The question addressed was at what pressure the density of La2ScGaO6 (P4/mmm) would be 6.54 g/cm³, with a tolerance of 0.03 g/cm³. It was answered by a series of MACE-MPA-0 calculations in MACE. The calculations were restricted to 0, 5, 10 and 20 GPa, and no other settings were available.

The initial setting was 0 GPa, for which 6.37 g/cm³ was obtained. The current value was too low, and because pressure raises the density, the search turned to the side this implied. At 5 GPa the result was 6.55 g/cm³. As this was within the tolerance, the search stopped at that point. Exactly 6.54 g/cm³ would be reached, by interpolation between the runs, at about 4.72 GPa.